The question is at which share of In replaced by Al the density of GaInN2 (R-3m) reaches 7.080 g/cm³, within 0.100 g/cm³. We answer it with PBE calculations in Quantum ESPRESSO. No settings other than 0, 33.3, 66.7 and 100 % can be used for a run.

The first run, at 66.7 %, gives 6.453 g/cm³. That is too low. With one run we cannot tell which way to go, so a second run is made at 33.3 %. It gives 7.135 g/cm³. The result is within the tolerance, which completes the search. In total we made two runs.